Finding the shear strain between [001] and [010] that gives NiAg5Sn2 (Pmm2) the wanted mean nearest-neighbour distance

This entry searches for the shear strain between [001] and [010] at which the mean nearest-neighbour distance of NiAg5Sn2 (Pmm2) is 2.795 Å, allowing 0.001 Å. PBEsol calculations in VASP 6.6.1 supply the values. For reference, the settings that can be run are 0, +2.25, +4.5 and +6.75 %. Values in between cannot be computed directly.

The first run, at +4.5 %, gives 2.786 Å.
This is below the target. To see how the value responds, I run at +6.75 % as well and get 2.775 Å.
A linear estimate from the last two points puts the target near +2.7 %. I run at +2.25 %, the closest setting, and get 2.795 Å.
The target of 2.795 Å is now met within the tolerance, so the search ends after three runs.